Task: among 10 crystals of four elements, find one with a Young's modulus of 82 GPa, within 5 GPa. I compute one candidate at a time, using PBE in the unnamed plane-wave code.

Each candidate's mean nearest-neighbour distance, taken from earlier calculations, is shown below.

```
candidate           mean nearest-neighbour distance (Å)
Zn2SiSnO6 (Cm)                                    1.886
Al2GaAsN2 (Imm2)                                  2.024
YSc3GaN5 (R3m)                                    2.259
Al6Sb3As2P (P31m)                                 2.502
AlIn7As2P6 (C2)                                   2.536
Y2Sc6CN (Fm-3m)                                   2.514
Cs2CoNiCl6 (P-3m1)                                2.681
ZrHfTi2S8 (P2)                                    2.393
Sr2HfTiO6 (Amm2)                                  2.078
AlInCdO4 (R3m)                                    2.016
```

I rely on a trend seen in earlier results for crystals of four elements: a larger mean nearest-neighbour distance usually means a lower Young's modulus.

YSc3GaN5 comes first. It gives 258 GPa.

Too high. Moving to a larger mean nearest-neighbour distance, the next choice is Cs2CoNiCl6 (2.681 Å), which yields 18 GPa.

Linear estimate: the target lies near a mean nearest-neighbour distance of 2.568 Å. The closest remaining candidate is AlIn7As2P6 (2.536 Å), which gives 79 GPa.

So this is the one, and I stop here.